We looked for the biaxial strain in the (111) plane that brings the volume per atom of Si (diamond) to 20.010 Å³, with a tolerance of 0.080 Å³, using PET-OMat-S in UPET. The runs were limited to -2.4, -1.2, 0, +1.2 and +2.4 %, so no other settings were available to us.

At 0 %, the result is 20.419 Å³.

Since stretching a crystal usually gives it more volume and our value was too high, it made sense to try -2.4 % next. That run gave 19.644 Å³.

Following a straight line through the two latest points, the target should be at roughly -1.3 %. At -1.2 %, the closest setting available, we get 20.031 Å³.

That is within the tolerance, so the search stops here.

The table that follows gives each of these runs in the order they were performed.

```
strain (%)  volume per atom (Å³)
0                         20.419
-2.4                      19.644
-1.2                      20.031
```